At which biaxial strain in the (001) plane does TaNb6 (I4/mmm) have a volume per atom of 17.876 Å³, to within 0.020 Å³? We address this with HSE06 calculations in the unnamed code. The set of possible settings was limited to 0, +0.8, +1.6 and +2.4 %.

At 0 %, the calculation yields 17.834 Å³.

The value obtained so far is too low. Since stretching a crystal usually gives it more volume, the search moves to +1.6 %. This run gives 18.077 Å³.

The results at 0 % and +1.6 % bracket the target. So +0.8 %, which lies in between, is tried next. The result is 17.947 Å³.

The search ends without a match. The target of 17.876 Å³ lies between the results for 0 % and +0.8 %. Neither result is within the tolerance. The best available setting is 0 %, which gives 17.834 Å³. Linear interpolation places the target near +0.30 %.